Searching crystals that contain indium for a given volume per atom

The question is which of 11 crystals that contain indium has a volume per atom of 31.867 Å³, within 0.800 Å³. I calculated the volume per atom with PBE in VASP, one candidate at a time.

Known mean atomic mass for all candidates:

\begin{tabular}{lrr}
\hline
candidate & structure & mean atomic mass (u) \\
\hline
InAu2Sb3 & P3m1 & 146 \\
YScInN3 & C2/m & 48 \\
AlGaInSb3 & Pmn2\_1 & 96 \\
Sc2GaInO6 & P-3m1 & 37 \\
YAlIn2N4 & I4/mmm & 50 \\
RbInSe & Cmcm & 93 \\
Al2In3BN6 & Cm & 41 \\
In4Ni10Re5Sb & R-3m & 105 \\
CuInS2 & I-42d & 61 \\
InAgSn2O6 & I-42m & 56 \\
In4Sb3As & I-42m & 112 \\
\hline
\end{tabular}

For crystals that contain indium, earlier results suggest that those with a higher mean atomic mass mostly have a larger volume per atom too. That helps narrow down which candidate to try.

1. Starting with YAlIn2N4, the calculated volume per atom is 12.519 Å³.
2. The value falls short, so the search moves to a higher mean atomic mass. In4Sb3As, with 112 u, comes out at 27.100 Å³.
3. Since the result is below the target, I picked a crystal with a higher mean atomic mass, InAu2Sb3 with 146 u, and got 31.848 Å³.

It's within the tolerance, so this is the one. Total: three runs.